### Finding the biaxial strain in the (001) plane that gives TaAlCoRu (P4mm) a target volume per atom

This page tracks a search for the biaxial strain in the (001) plane that brings the volume per atom of TaAlCoRu (P4mm) to 13.90 Å³ within 0.02 Å³, with each run done in VASP at the PBEsol level. The settings open to us are -0.75, 0, +0.75 and +1.5 %, and no runs are possible in between.

The search begins at 0 %, where the value is 13.62 Å³.
Our current value is too low. Physics points the way here: stretching a crystal usually gives it more volume. Following that, we moved to +0.75 % and obtained 13.76 Å³.
A linear estimate based on the last two runs suggests about +1.50 %, so the next run is at +1.5 %, which comes out at 13.90 Å³.
With that, the result sits within the tolerance of the target, and the search closes after three runs.